Finding the strain along [1-100] under uniaxial stress that gives CdSe (wurtzite) a chosen transverse strain

We want the strain along [1-100] under uniaxial stress at which CdSe (wurtzite) has a transverse strain of 0.363 %. A deviation of up to 0.080 % is acceptable. The calculations use HSE06 in the unnamed code. Only the settings -2.4, -1.2, +1.2 and +2.4 % are open to us.

The search starts at -2.4 %, which gives 0.835 %.

So far the value is too high. We know that a crystal that is stretched in one direction usually shrinks across it. The search therefore moves to -1.2 %. The result is 0.417 %.

The result is close enough to 0.363 %. The search is complete after two runs.